**Search over biaxial strain in the (001) plane for a chosen in-plane stress in Ga2SbAs (P-4m2)**

Aim: find the biaxial strain in the (001) plane at which Ga2SbAs (P-4m2) has an in-plane stress of 2.24 GPa, within 0.20 GPa. Calculations with r2SCAN+SOC in the unnamed plane-wave code. Available settings for the runs: -2.4, -1.2, +1.2 and +2.4 %. No other values can be run.

Initial setting -2.4 %. Result: -2.76 GPa. With the value too low, +1.2 % is taken next, since more stretching needs more tensile stress. Obtained: 1.20 GPa. A straight line through the last two runs reaches the target at about +2.1 %. Nearest available setting +2.4 %: 2.23 GPa. That meets the target 2.24 GPa within tolerance. Search stopped after three runs.